## Strain normal to the plane of Ge2SnO6 (C2) as a function of biaxial strain in the (010) plane

This part of the data set records a search for the biaxial strain in the (010) plane that brings the strain normal to the plane of Ge2SnO6 (C2) to 1.2 %, to within 0.1 %, using calculations with PBEsol in Quantum ESPRESSO. The settings available for runs are -2, -1, +1 and +2 %, and each run uses exactly one of them.

The search begins at +2 %, where the result is −1.2 %. The result up to here was too low. Given that a crystal that is stretched in a plane usually gets thinner across it, the appropriate next setting was +1 %, and it gave −0.6 %. From a straight line through the previous two points, the target should lie at about −2.0 %. The run at −2 %, the closest setting available, returns 1.2 %. With this the search was complete, since the result is within the tolerance.

The following table records each of the runs described above, kept in the order in which they were made.

```
strain (%),normal strain (%)
2,-1.2
1,-0.6
-2,1.2
```